Maximum zone-centre phonon frequency without LO shift across crystals that contain cadmium and the search for a target value

The question here is which of 14 crystals that contain cadmium has a maximum zone-centre phonon frequency without LO shift of 357 cm⁻¹, within 40 cm⁻¹. The maximum zone-centre phonon frequency without LO shift is calculated with PBEsol in the unnamed code, one candidate at a time.

We already have the volume per atom of each candidate from earlier calculations. I have listed them here:

\begin{tabular}{lrr}
\hline
candidate & structure & volume per atom (Å³) \\
\hline
CdGeSe2 & P4/mmm & 21.882 \\
CdSnPbH2 & P3m1 & 18.642 \\
Mg2Cd3Te5 & R3m & 33.848 \\
ZnCd5Se6 & P3m1 & 27.136 \\
SrCdSnH2 & P3m1 & 18.400 \\
Cd4SeS3 & Pm & 25.517 \\
Cd4SeS3 & Pmm2 & 25.511 \\
ZnCd3S4 & P3m1 & 23.290 \\
CaCdGeP2 & P6\_3mc & 22.654 \\
Y3CdN & Pm-3m & 21.690 \\
Mg2CdWO6 & Imm2 & 14.873 \\
CdAu2PbTeS3 & Cm & 26.463 \\
MgCdPb2As4 & I-4 & 29.223 \\
Cd4HgSe5 & Imm2 & 28.270 \\
\hline
\end{tabular}

What helps here is that, for crystals that contain cadmium, earlier results show a larger volume per atom mostly going with a lower maximum zone-centre phonon frequency without LO shift. I picked candidates on that basis.

The first candidate was Cd4HgSe5, with a maximum zone-centre phonon frequency without LO shift of 191 cm⁻¹. The value is too low, so the next choice was CdAu2PbTeS3, whose volume per atom is smaller at 26.463 Å³. It came out at 284 cm⁻¹. Drawing a straight line through the last two results, the target should lie near a volume per atom of 25.045 Å³. The closest remaining candidate is Cd4SeS3 (Pmm2) (25.511 Å³), which gave 287 cm⁻¹. Since the result is below the target, I moved to a smaller volume per atom and took ZnCd3S4 (23.290 Å³), which gave 323 cm⁻¹. That matches the target of 357 cm⁻¹ within the tolerance, so this is the crystal I was looking for. It took four runs to find it.